**Screening crystals of space group P4/mmm that contain hydrogen for a given shear modulus**

The aim is to find which of 11 crystals of space group P4/mmm that contain hydrogen has a shear modulus of 56 GPa, to within 2 GPa. The shear modulus is calculated for one candidate at a time with PBEsol in VASP 6.6.1.

The volume per atom of each candidate is known from earlier calculations and is listed below.

\begin{tabular}{lr}
\hline
candidate & volume per atom (Å³) \\
\hline
Na2HCl & 19.3 \\
Rb4HCl3 & 33.6 \\
NaLiH2 & 11.1 \\
Ca2AsH & 21.3 \\
MgGaHC & 10.5 \\
K2HBr & 31.1 \\
RbTlH2 & 19.6 \\
K4NiPtH4 & 19.4 \\
SrLi2PbH6 & 10.5 \\
YHF2 & 19.8 \\
TiNbH4 & 7.3 \\
\hline
\end{tabular}

In earlier work on crystals of space group P4/mmm that contain hydrogen, those with a larger volume per atom were mostly found to have a lower shear modulus. Candidates are picked with this in mind. Starting with Rb4HCl3 gives a shear modulus of 8 GPa. Since the result is below the target, NaLiH2 is chosen next for its smaller volume per atom of 11.1 Å³. Its result is 27 GPa. The result lies below the target. The next choice, TiNbH4, has a smaller volume per atom of 7.3 Å³ and gives 57 GPa. This crystal is therefore the one being looked for.